A search over the pressure for a target density of GaSe (P6_3/mmc)

At which pressure does GaSe (P6_3/mmc) attain a density of 6.18 g/cm³ within 0.04 g/cm³? I address this question with PBEsol in the unnamed plane-wave code. Only the settings 0, 1.8, 4.2 and 9 GPa could be computed, so the answer has to be chosen from among them.

My first run, at 0 GPa, gives 5.36 g/cm³. At this point my result was too low. It is known that pressure raises the density, so the next setting I chose was 1.8 GPa, and it yielded 5.58 g/cm³. A straight line through the last two runs reaches the target at about 6.7 GPa. The nearest available setting is 9 GPa, which gives 6.20 g/cm³. This is close enough to 6.18 g/cm³ to meet the tolerance, and I stopped there.